The lattice parameter a of BaZrAl2O6 (P4/mmm) depends on the pressure. We look for the pressure that gives 3.651 Å, within 0.005 Å. For this we run r2SCAN calculations in VASP 6.6.1. Settings in between cannot be run. The allowed settings are 0, 5, 10 and 20 GPa.

A first run at 10 GPa gives 3.692 Å.

The last result was too high. The next step follows from the fact that pressure usually shortens the lattice parameters. We therefore try 20 GPa. The run gives 3.648 Å.

This value is close enough to the target. No further runs are needed.